Searching crystals of space group I-4 that contain selenium for a chosen effective electron mass

The goal is a crystal with an effective electron mass of 0.08 mₑ, within 0.02 mₑ, from a pool of 8 crystals of space group I-4 that contain selenium. Calculations with r2SCAN, run in VASP, check the candidates one by one.

From earlier calculations, the band gap of each candidate is already known:

```
candidate,band gap (eV)
MgCuAgSiSe4,1.141
ZnAl2Se4,2.875
Al2CuAuSe4,1.061
ZrSnSe4,1.233
AlPSe4,1.693
SiSnSe4,1.986
AlAu2BSe4,0.694
GaInHgSe4,1.213
```

Among crystals of space group I-4 that contain selenium, a larger band gap has mostly gone with a larger effective electron mass in earlier results, and the search uses this to pick candidates.

The search starts with ZrSnSe4, whose effective electron mass turns out to be 0.65 mₑ. Since the result is too high, the search turns to AlAu2BSe4, whose band gap is smaller at 0.694 eV. Its result is 0.09 mₑ. That matches the target of 0.08 mₑ within the tolerance, so the search ends with this crystal.